At which biaxial strain in the (0001) plane does the in-plane stress of AuSn (NiAs type) reach 1.9 GPa, within 0.4 GPa? We answer this with r2SCAN calculations in the unnamed code. Keep in mind that runs are possible only at -2.4, -1.2, +1.2 and +2.4 %.

We begin with +2.4 %, which gives 3.4 GPa. At this point the value is too high. Recall that more stretching needs more tensile stress. Following this, we move to +1.2 %, which gives 1.8 GPa. This is close enough to 1.9 GPa, so the search is complete after two runs. If we interpolate between the runs, the value of exactly 1.9 GPa falls at about +1.27 %.